### Screening films that contain tungsten by surface energy

Using SIESTA at the PBE level, we looked for a crystal among 12 films that contain tungsten whose surface energy is 3.5 J/m², within 0.1 J/m², one calculation at a time.

The table gives the mean nearest-neighbour distance of each candidate, taken from earlier calculations.

| candidate | crystal structure | film | mean nearest-neighbour distance (Å) |
|---|---|---|---|
| TaW2(001) | Fmmm | 6.7 Å | 2.766 |
| NbWO4(100) | Cmmm | 3.5 Å | 1.962 |
| IrWO4(100) | P-42_1m | 9.2 Å | 1.919 |
| WP(110) | I4_1md | 3.4 Å | 2.410 |
| W3Mo2(100) | C2/m | 7.0 Å | 2.647 |
| W2Mo(001) | I4/mmm | 9.5 Å | 2.670 |
| WMo(010) | Cmmm | 11.2 Å | 2.690 |
| Rh3W(0001) | P6_3/mmc | 8.7 Å | 2.604 |
| WMoN(110) | I4_1md | 7.5 Å | 2.033 |
| BaWO4(001) | I4_1/a | 12.9 Å | 1.964 |
| TaWMo(100) | Fmm2 | 6.3 Å | 2.606 |
| NbWMo(010) | Fmm2 | 9.1 Å | 2.729 |

Going by earlier results for films that contain tungsten, candidates with a larger mean nearest-neighbour distance should mostly have a higher surface energy, so the choice is made on that basis.

For WMoN(110), the first candidate, the surface energy is 2.8 J/m². That is too low, so next is a crystal with a larger mean nearest-neighbour distance: WP(110), at 2.410 Å. It gives 2.0 J/m². For WP(110) the value went the wrong way despite the rule of thumb, which shows that the mean nearest-neighbour distance does not decide everything. We carried on. Since the value falls short, we chose NbWMo(010), with a larger mean nearest-neighbour distance of 2.729 Å, and obtained 2.9 J/m². Since the value falls short, we chose TaW2(001), with a larger mean nearest-neighbour distance of 2.766 Å, and obtained 3.5 J/m². So this is the one, and the search is complete after four runs.